## A worked search through crystals of space group Immm for a given volume per atom

The task is to find which of 12 crystals of space group Immm has a volume per atom of 14.2 Å³, within 0.2 Å³. For this, the volume per atom of one candidate after another is calculated with LDA, using SIESTA.

Before the search is started, the mean atomic mass is known for every candidate, as shown below.

| candidate | mean atomic mass (u) |
|---|---|
| Ga4Te3S3 | 75.79 |
| VNi2 | 56.11 |
| NbV3SiC3 | 38.73 |
| VPd2 | 87.93 |
| Zr2AlSi2 | 53.12 |
| Al2InN3 | 35.13 |
| Sc3IrC4 | 46.89 |
| CoIr2Si6 | 67.99 |
| VPt2 | 147.03 |
| Sc3CoC4 | 30.23 |
| Co2PdSi6 | 43.64 |
| Zr3TiO8 | 37.46 |

In earlier results for crystals of space group Immm, crystals with a higher mean atomic mass mostly showed a larger volume per atom. Candidates are therefore picked with this trend in mind.

First, Zr3TiO8 is calculated, and a value of 11.9 Å³ is found. The value is too low. The next candidate is therefore VNi2, whose mean atomic mass of 56.11 u is higher, and 10.7 Å³ is found for it. The result for VNi2 has moved away from the target, against the rule of thumb. So mean atomic mass is not all that counts, and the search is continued. A higher mean atomic mass should bring the value up, so Ga4Te3S3 is chosen, with 75.79 u. Its result is 21.5 Å³. If a straight line is drawn through the last two results, the target is expected at a mean atomic mass of about 62.49 u. The closest candidate left is CoIr2Si6 (67.99 u), for which 14.1 Å³ is obtained. This result lies within the tolerance, and the search among the crystals is stopped here after four runs.